The question is at which pressure the volume per atom of Al2CoRu (Heusler) reaches 11.60 Å³, within 0.05 Å³. Calculations with PBEsol in SIESTA answer it. Only the settings 0, 5, 10, 15 and 20 GPa are available for runs.

A first run at 0 GPa gives 12.39 Å³.
The last result was too high. It follows from physics that pressure lowers the volume per atom. The search accordingly proceeds to 10 GPa. The run gives 11.84 Å³.
A linear estimate from the last two runs gives about 14.4 GPa. The closest setting available is 15 GPa. The run there gives 11.62 Å³.
The tolerance is met. The search concludes with three runs in total.